We search for the pressure that brings the lattice parameter c of ZrTiSi4 (Amm2) to 14.42 Å ± 0.04 Å. All runs use CHGNet 0.3.0 in the chgnet package. Runs are possible only at 0, 4, 8 and 12 GPa.

At 8 GPa, the first run gives 13.92 Å.

The value so far is too low. Since pressure usually shortens the lattice parameters, the next setting is 0 GPa. It gives 14.42 Å.

At 0 GPa, the result of 14.42 Å lies within tolerance of the target. The search ends here.